In this part I wanted to find out at which biaxial strain in the (0001) plane the band gap of MgZnO2 (R3m) reaches 2.260 eV, within 0.004 eV. To answer this I ran calculations with r2SCAN+D3(BJ)-ATM in the unnamed plane-wave code. Only -1.2, 0, +1.2 and +2.4 % could be used as settings in my runs.

I started at 0 % and got 2.236 eV. Since the result was too low and a single run did not show the direction, I ran a second calculation at +2.4 %, which gave 2.171 eV. A linear estimate from the last two runs put the target at about -0.9 %. I could not use that value exactly, so I ran -1.2 % instead and obtained 2.259 eV. Since this lies within the tolerance, I took it as the final result and stopped.